**Tuning the mean nearest-neighbour distance of LaPt5 (P6/mmm) by biaxial strain in the (0001) plane**

Goal: a mean nearest-neighbour distance of 2.800 Å for LaPt5 (P6/mmm), within 0.002 Å, by choice of biaxial strain in the (0001) plane. The runs are done with PBE in CP2K 2026.2. Only the settings -3, -1.5, 0, +1.5 and +3 % are available for runs.

At 0 %, the first calculation yields 2.794 Å. It is known that stretching a crystal usually moves its atoms apart. The value so far is too low, so the next run uses +3 %, with a result of 2.801 Å. This falls within the tolerance. The search is complete after two runs.